Among 14 crystals of space group R3m that contain phosphorus, we want one with a formation energy of −0.4988 eV/atom, give or take 0.0200 eV/atom. The calculations use PET-MAD-S 1.6+D3(BJ) in UPET and treat one candidate per run.

Earlier calculations give the volume per atom of each candidate, listed in the table below.

\begin{tabular}{lr}
\hline
candidate & volume per atom (Å³) \\
\hline
In5As3P2 & 26.91 \\
Ga3In2As4P & 24.15 \\
In7Sb4P3 & 30.32 \\
AlGa3As3P & 21.83 \\
AgBiPCl & 23.12 \\
Ga7Sb4P3 & 24.65 \\
ScInPN & 19.35 \\
SiPbP2 & 26.56 \\
Ga5Sb2P3 & 23.13 \\
Al2Ga5As5P2 & 21.75 \\
Al7GaP8 & 20.19 \\
Al3GaAsP3 & 20.72 \\
In2SbP & 29.62 \\
Zn2PBr & 23.03 \\
\hline
\end{tabular}

Among crystals of space group R3m that contain phosphorus, a larger volume per atom has mostly gone with a higher formation energy in earlier results, and the search uses this to choose the next candidate.

Our first calculation, for AgBiPCl, gives a formation energy of −0.3082 eV/atom. That is too high, so the next candidate has a smaller volume per atom: Al7GaP8, with 20.19 Å³. It gives −0.6942 eV/atom. A linear estimate based on the last two results points to a volume per atom of about 21.67 Å³. The nearest candidate still available is Al2Ga5As5P2, with 21.75 Å³. It gives −0.5063 eV/atom. Since this matches −0.4988 eV/atom within the tolerance, the search ends with this crystal.